At which thickness of a hydrogen-capped film with (10-10) faces does the ionisation energy of Si (P6_3/mmc) reach 4.530 eV, within 0.010 eV? PBE calculations in VASP 6.6.1 are used to find out. The accessible settings are limited to 6.7, 10, 13.3 and 16.7 Å.

At 10 Å, the first calculation yields 4.595 eV. The value is above the target. To see the direction of change, the next run is at 16.7 Å, which gives 4.487 eV.

The target lies between the results at 10 Å and 16.7 Å, so the next run is at 13.3 Å, between them. It gives 4.528 eV. The tolerance is met, and the search concludes.

All runs described above are listed below in the order they were made.

| thickness (Å) | ionisation energy (eV) |
|---|---|
| 10 | 4.595 |
| 16.7 | 4.487 |
| 13.3 | 4.528 |